Exercise: at which biaxial strain in the (100) plane does the strain normal to the plane of Sn5Pb5Te4S6 (Cm) reach -0.418 %, within 0.050 %? Calculations with PET-OMAD-S in UPET answer this. Only the settings -2.4, -1.2, +1.2 and +2.4 % can be used for runs.

At -2.4 %, the first run gives 0.618 %. Because a crystal that is stretched in a plane usually gets thinner across it, a result that is too high calls for -1.2 % next. It gives 0.247 %. A straight line through the last two runs reaches the target at about +1.0 %. The nearest available setting is +1.2 %, which gives -0.190 %. Drawing a straight line through the last two points puts the target near +2.5 %. We run the nearest setting, +2.4 %, and get -0.384 %. Close enough to -0.418 %, within the tolerance. Done.